### Density of Sr2MoO4 (I4/mmm) as a function of strain along [110] under uniaxial stress

This search varies the strain along [110] under uniaxial stress for Sr2MoO4 (I4/mmm). The target is a density of 5.709 g/cm³, give or take 0.004 g/cm³. The calculations use PET-MAD-S 1.6 in UPET. Calculations can be done for -2.4, -1.2, 0, +1.2 and +2.4 % and for no other setting.

First run: at 0 %, the value is 5.678 g/cm³.

The current value is too low. The next setting follows from physics, because stretching a crystal usually lowers its density. We choose -2.4 %. It yields 5.720 g/cm³.

The results at -2.4 % and 0 % bracket the target. So we try -1.2 %, which lies between them. The result is 5.699 g/cm³.

No setting meets the target. The results for the neighbours -2.4 % and -1.2 % bracket 5.709 g/cm³, but both miss the tolerance. The nearest is -1.2 %, at 5.699 g/cm³. Linear interpolation puts the target near -1.8 %.

The table below lists all runs in the order they were made.

| strain (%) | density (g/cm³) |
|---|---|
| 0 | 5.678 |
| -2.4 | 5.720 |
| -1.2 | 5.699 |